The biaxial strain in the (11-20) plane at which the maximum zone-centre phonon frequency without LO shift of InAs (wurtzite) reaches 243.0 cm⁻¹, within 1.0 cm⁻¹, is sought by calculations with GFN1-xTB in tblite. Runs are restricted to -2.4, -1.2, 0, +1.2 and +2.4 %.

The search is started at 0 %, where 232.6 cm⁻¹ is obtained.

The value lies below the target. To establish the direction, a further run is made at -1.2 %, which gives 238.1 cm⁻¹.

By linear estimate, the target should be reached at about -2.3 %. The next run is therefore made at -2.4 %, which gives 243.6 cm⁻¹.

The tolerance is met, and the search is concluded after three runs.